## Finding the biaxial strain in the (001) plane that gives Cd2HgS3 (I-4m2) the wanted mean nearest-neighbour distance

At which biaxial strain in the (001) plane does the mean nearest-neighbour distance of Cd2HgS3 (I-4m2) reach 2.556 Å, within 0.001 Å? I ran r2SCAN calculations in VASP to find out. The runs are limited to the following settings: -2, -1, 0, +1 and +2 %.

Starting point 0 %, result 2.551 Å. Stretching a crystal usually moves its atoms apart. Given that the value is too low, +2 % is the sensible next setting, and it gives 2.559 Å.

A linear estimate gives about +1.2 %. The closest available setting is +1 %, with 2.555 Å. That is within the tolerance, so the search stops here.